The question was at which biaxial strain in the (0001) plane the mean nearest-neighbour distance of ZrTiVN (P-6m2) reaches 2.3098 Å, within 0.0010 Å. It was answered by calculations with PBEsol in VASP. Only -3, -2, -1 and 0 % are available as settings for these runs.

The first run, at 0 %, gave 2.3172 Å. The run so far gave a value that is too high, and stretching a crystal usually moves its atoms apart. This points towards -1 %, which was run next and gave 2.3101 Å. This lies within the tolerance, and the search was stopped after two runs.